We searched among 9 crystals that contain tin for one with a bulk modulus of 52.18 GPa, within 3.00 GPa, calculating the bulk modulus with SevenNet-0 in SevenNet for one candidate at a time.

Earlier calculations provide the volume per atom for each candidate, and these values are collected in the following table.

```
candidate   structure  volume per atom (Å³)
SiGeSnPb        P-4m2                30.652
SnPb6Te7          R-3                35.059
Ni3Ag3Sn2        Pmm2                16.123
ZnSnO3            R3c                11.750
HgSn3Te3Se       Amm2                31.662
PbSnS2         P4/mmm                25.961
Si2Sn2C           R3m                20.836
MnCo2Sn3         Imma                18.000
Si5Sn3             R3                23.433
```

The choice of candidates was guided by earlier results for crystals that contain tin, in which a larger volume per atom mostly goes together with a lower bulk modulus.

1. The initial calculation, for ZnSnO3, gives 169.22 GPa.
2. This is above the target, so we turned to a crystal with a larger volume per atom, namely HgSn3Te3Se (31.662 Å³), which gives 22.15 GPa.
3. A straight line through the last two results puts the target at a volume per atom of about 27.596 Å³. Of those left, PbSnS2 comes nearest (25.961 Å³), and it gives 51.49 GPa.

This candidate is accordingly the crystal in question, which brought the search to an end.